## Which of the crystals with the half-Heusler structure that contain antimony reaches a given maximum zone-centre phonon frequency without LO shift

We calculate the maximum zone-centre phonon frequency without LO shift of 8 crystals with the half-Heusler structure that contain antimony one by one with SevenNet-l3i5 in SevenNet until one reaches 169 cm⁻¹ within 2 cm⁻¹. The table below collects the volume per atom of every candidate from earlier calculations.

```
candidate,volume per atom (Å³)
MnCoSb,16.5
MnPtSb,20.2
MnNiSb,17.1
TaFeSb,17.6
VFeSb,16.2
NbFeSb,17.7
CuPtSb,19.0
MnPdSb,20.3
```

Earlier results establish a rule that holds for crystals with the half-Heusler structure that contain antimony: as the volume per atom rises, the maximum zone-centre phonon frequency without LO shift mostly falls. This rule steers the search.

We begin with TaFeSb, which gives 207 cm⁻¹. We continue with MnPtSb, whose volume per atom is larger at 20.2 Å³, because the last result is too high. This yields 168 cm⁻¹. We reach the target with MnPtSb, at 168 cm⁻¹, after two runs.